### Dependence of the minimum direct gap of AlN (wurtzite) on pressure

This section determines the pressure at which the minimum direct gap of AlN (wurtzite) equals 4.270 eV to within 0.010 eV, using PBEsol calculations in FLEUR MaX-R8.1. The set of settings at which runs are possible is limited to 0, 1.5, 3, 4.5 and 6 GPa.

The initial run is made at 0 GPa and yields 4.095 eV. The search began at an extreme of the available settings. The value obtained there was too low, which leaves only settings on one side. Of these, 1.5 GPa is taken next and gives 4.155 eV. A straight line through the last two runs reaches the target at about 4.4 GPa. The nearest available setting, 4.5 GPa, gives 4.271 eV. The result is within the tolerance, so the search is complete after three runs.